### Screening crystals of space group I-4m2 that contain lead for a chosen maximum zone-centre phonon frequency without LO shift

Our goal is to find, among 12 crystals of space group I-4m2 that contain lead, a crystal with a maximum zone-centre phonon frequency without LO shift of 368 cm⁻¹, to within 30 cm⁻¹. The maximum zone-centre phonon frequency without LO shift is calculated with MACE-MPA-0 in MACE, one candidate at a time. Each candidate's volume per atom is already known from earlier calculations, and the table collects them:

<table>
<tr><th>candidate</th><th>volume per atom (Å³)</th></tr>
<tr><td>TiAg2PbO4</td><td>14.308</td></tr>
<tr><td>TiCu2PbO4</td><td>13.220</td></tr>
<tr><td>Ge5Sn2Pb3</td><td>30.665</td></tr>
<tr><td>PbSb2Te4</td><td>35.021</td></tr>
<tr><td>HfSi2PbO8</td><td>11.600</td></tr>
<tr><td>InPbBiTe4</td><td>36.199</td></tr>
<tr><td>HgPb4S5</td><td>34.748</td></tr>
<tr><td>PbBiSbTe4</td><td>36.125</td></tr>
<tr><td>Pb4TeSeS2</td><td>30.238</td></tr>
<tr><td>CrMoPb2O8</td><td>17.449</td></tr>
<tr><td>Si2Pb</td><td>26.831</td></tr>
<tr><td>ZnPb2Se2S</td><td>32.745</td></tr>
</table>

For crystals of space group I-4m2 that contain lead, earlier results suggest that a larger volume per atom mostly goes with a lower maximum zone-centre phonon frequency without LO shift. That tells us which candidate to try. We begin with InPbBiTe4. The calculation gives 143 cm⁻¹. As the result falls short of the target, Pb4TeSeS2, with a smaller volume per atom of 30.238 Å³, is calculated next and gives 185 cm⁻¹. This is below the target. The next crystal is Si2Pb, whose volume per atom of 26.831 Å³ is smaller. It gives 373 cm⁻¹. That settles it: this is the crystal we were looking for, found after three runs.